# Finding the pressure that gives CsAu (CsCl type) the wanted density

We seek the pressure at which CsAu (CsCl type) attains a density of 7.77 g/cm³ to within 0.10 g/cm³, determining it through r2SCAN calculations in VASP. It should be kept in mind that the available settings are limited to 0, 2, 4, 6 and 8 GPa.

The opening run is made at 0 GPa and returns 6.98 g/cm³. The result so far was too low, and since pressure raises the density, the next run used 2 GPa, which gave 7.78 g/cm³.

Since this meets the target of 7.77 g/cm³ within the tolerance, the search ended here, having required two runs in all. Exactly 7.77 g/cm³ would, by interpolation between the runs, be attained near 1.97 GPa.